**Searching films that contain zinc for a given surface energy**

Which of 14 films that contain zinc has a surface energy of 2.09 J/m², within 0.07 J/m²? The surface energy was calculated for one candidate at a time with PBEsol in Quantum ESPRESSO 7.5.

For each candidate, the mean nearest-neighbour distance has already been calculated. These values are collected below.

```
candidate           crystal structure    film  mean nearest-neighbour distance (Å)
ZnSe(10-10)                  wurtzite   3.4 Å                                 2.37
Mg2ZnCdO4(110)                   P4mm  11.0 Å                                 2.10
InGaZnO4(11-20)                   R3m   5.0 Å                                 1.93
MgZn3O4(100)                     Imm2   3.5 Å                                 1.89
MgZn3HgS5(11-20)                  R3m   5.8 Å                                 2.30
Mg5ZnO6(100)                     C2/m  12.7 Å                                 2.10
Zn5Te3Se2(11-20)                  R3m   6.3 Å                                 2.49
Zn2Cd3Se2S3(11-20)                R3m   8.1 Å                                 2.38
MgZn5O6(10-10)                   P31m   4.9 Å                                 1.89
ZnBe3Se2S2(11-20)                 R3m   5.4 Å                                 2.12
MgZn2CdO4(010)                   Amm2   7.8 Å                                 1.91
ZnGeN2(010)                    P2_1/c  15.9 Å                                 1.87
K4ZnAs2(11-20)                   R-3m  14.2 Å                                 2.84
MgZn2P2(11-20)                  P-3m1   5.9 Å                                 2.43
```

Among films that contain zinc, a larger mean nearest-neighbour distance has in earlier results mostly gone together with a lower surface energy, and the search makes use of this. The first candidate is MgZn2CdO4(010), whose surface energy comes out as 2.44 J/m². The value lies above the target. Mg2ZnCdO4(110), whose mean nearest-neighbour distance is larger at 2.10 Å, is therefore calculated next and gives 0.62 J/m². Linear estimate from the last two results: a mean nearest-neighbour distance of about 1.95 Å. The closest remaining candidate is InGaZnO4(11-20), at 1.93 Å. It gives 1.23 J/m². No untried candidate has a mean nearest-neighbour distance in the range from 1.91 Å to 1.93 Å, which is where the results so far and the guiding rule place the wanted crystal. The search therefore stops here. The nearest value obtained was 2.44 J/m², for MgZn2CdO4(010).